Steering the mean nearest-neighbour distance of GaAg2BSe4 (I-4) with the share of Se replaced by Te

The goal is to find the share of Se replaced by Te at which the mean nearest-neighbour distance of GaAg2BSe4 (I-4) comes to 2.312 Å, give or take 0.009 Å. The tool for this is PBEsol, run in GPAW 26.7.0. Runs were possible at a fixed set of values, namely 0, 25, 50, 75 and 100 %.

The search begins at 100 %, which gives 2.438 Å.

The first run sat at one end of the range of settings, and its result came out too high. That leaves settings on one side only. The next run, at 75 %, gives 2.341 Å.

Right direction, not far enough. The search continues at 50 %, which yields 2.316 Å.

That is within the tolerance, so the search ends here.